This search looks for a crystal with a minimum direct gap of 2.1 eV, within 0.1 eV, among 10 crystals with the rock-salt structure. Each candidate in turn gets a PBE calculation in FLEUR. The crystal structures come from a prior relaxation with r2SCAN. The mean atomic mass of each candidate is already known and appears in the table below.

<table>
<tr><th>candidate</th><th>mean atomic mass (u)</th></tr>
<tr><td>RbI</td><td>106.18</td></tr>
<tr><td>LiF</td><td>12.97</td></tr>
<tr><td>CsCl</td><td>84.18</td></tr>
<tr><td>CsBr</td><td>106.41</td></tr>
<tr><td>CsI</td><td>129.91</td></tr>
<tr><td>NaCl</td><td>29.22</td></tr>
<tr><td>LiBr</td><td>43.42</td></tr>
<tr><td>KCl</td><td>37.27</td></tr>
<tr><td>SrO</td><td>51.81</td></tr>
<tr><td>BaTe</td><td>132.47</td></tr>
</table>

Among crystals with the rock-salt structure, a higher mean atomic mass mostly goes with a smaller minimum direct gap, according to earlier results. The search uses this to choose among the candidates.

For the first candidate, CsCl, the calculation yields a minimum direct gap of 4.9 eV. Too high, so we turn to BaTe, whose mean atomic mass of 132.47 u is higher. It gives 2.0 eV. This crystal is the one the search looks for, so the search ends here.